Screening crystals of three elements for a chosen band gap

Calculations with LDA in GPAW were run on 11 crystals of three elements, one at a time, to find one whose band gap reached 1.5 eV within 0.1 eV. The calculations started from structures already relaxed with r2SCAN.

Listed below is the mean atomic mass of each candidate, known in advance.

```
candidate	mean atomic mass (u)
ZnRh2O4 (spinel)	48
RbTaN2 (R-3m)	74
Ge3Te2Se (P-3m1)	92
Ge2Bi2S5 (Cm)	80
CdSn3S4 (Pm-3m)	75
Cu5AgSn2 (Pmm2)	83
TiSi3O8 (C2/m)	22
NaTaO3 (R-3)	50
Al3P2N (Pm)	26
GaAlP2 (Cm)	40
CuSbN2 (I-42d)	53
```

Among crystals of three elements, a higher mean atomic mass had mostly gone with a smaller band gap in earlier results. The search was steered by this.

1. The first crystal calculated was ZnRh2O4, with a result of 0.8 eV.
2. Below target, so the search went to GaAlP2, whose mean atomic mass of 40 u is lower. Result: 1.5 eV.

That matched the target of 1.5 eV within the tolerance, and the search among crystals stopped here.